Search among 14 crystals of space group Cmmm for a bulk modulus of 194 GPa, within 4 GPa. Method: PET-OMat-S in UPET, one candidate per run. For each candidate, the volume per atom is already available from earlier calculations. Values are listed below.

| candidate | volume per atom (Å³) |
|---|---|
| Al3CuRu2 | 13.4 |
| Co2NiMo3 | 13.0 |
| Re3MoO12 | 13.7 |
| Cr5Co | 11.5 |
| TaNbMo2 | 16.9 |
| MnPt7 | 15.4 |
| AlIn3Au2 | 23.1 |
| Nb3WO8 | 12.4 |
| YScAlN3 | 12.0 |
| NbAl | 17.0 |
| TiNi2PtSi8 | 14.8 |
| ZrTi2NbB8 | 9.2 |
| Al2GaPd2Pt | 14.8 |
| Ni9PdPt2 | 12.1 |

Guide for the choice: in earlier results on crystals of space group Cmmm, those with a larger volume per atom mostly had a lower bulk modulus.

The first candidate is AlIn3Au2, with a bulk modulus of 66 GPa. The value is too low. Al2GaPd2Pt, with a smaller volume per atom of 14.8 Å³, comes next and gives 151 GPa. Linear estimate: target at volume per atom ≈ 10.6 Å³. The closest remaining candidate, Cr5Co at 11.5 Å³, gives 194 GPa. This crystal matches the target of 194 GPa. The search ends after three runs.